The question was which share of Cd replaced by Zn brings the lattice parameter c of NaLaCd4P4 (P2/m) to 7.01 Å, give or take 0.03 Å. I answered it with PBEsol runs in VASP. We can only run it at 0, 25, 50, 75 and 100 %.

The starting point was 100 %, which gave 6.91 Å.
The first run used a setting at one end of the range, and its value was too low. So only settings on one side are left. Next I tried 75 %. It gives 7.01 Å.
This lies within the tolerance of the target. The search took two runs.